Runs with PBEsol in the unnamed plane-wave code are used to pin down the pressure at which the mean nearest-neighbour distance of V (bcc) equals 2.515 Å, to within 0.003 Å. For reference, the available settings are 0, 4, 8, 12 and 16 GPa, and no others.

Starting at 0 GPa, the result is 2.563 Å. 8 GPa was chosen next because pressure usually brings the atoms closer together and the last value was too high. It comes out at 2.530 Å. A straight line through the last two runs reaches the target at about 11.6 GPa. The nearest setting available is 12 GPa, which gives 2.516 Å. This meets the target of 2.515 Å to within the tolerance, and the search ends.

All runs so far, in the order they were made:

| pressure (GPa) | mean nearest-neighbour distance (Å) |
|---|---|
| 0 | 2.563 |
| 8 | 2.530 |
| 12 | 2.516 |